**Screening of crystals that contain zinc for volume per atom**

Which of 11 crystals that contain zinc has a volume per atom of 23.84 Å³, to within 0.60 Å³? To answer this, the volume per atom is calculated for individual candidates in turn, using MACE-MPA-0+D3(BJ) in MACE. The mean atomic masses of the candidates are known beforehand and are tabulated below.

```
candidate,structure,mean atomic mass (u)
Zn4TeS3,P-43m,60.66
ZnCdSe2,P-4m2,83.93
Na2ZnSnSe3S,Cm,62.38
Mg5ZnO6,C2/m,23.57
Mg5Zn3S8,R3m,35.88
Mg2Zn3Se2S3,R3m,49.89
CsZnCl3,cubic perovskite,60.93
MgZn3O4,R-3m,35.56
Sr2ZnB2O6,C2/m,32.57
ZnAl6SiN8,Pm,22.96
ZnCd3Cl8,C2/m,57.18
```

The selection relies on a trend seen in earlier results for crystals that contain zinc: those with a higher mean atomic mass mostly have a larger volume per atom.

The first candidate is CsZnCl3, whose volume per atom comes out as 24.92 Å³.

With the result too high, a candidate with a lower mean atomic mass is selected, namely ZnCd3Cl8 at 57.18 u. It yields 23.95 Å³.

The crystal sought has thus been found after two runs.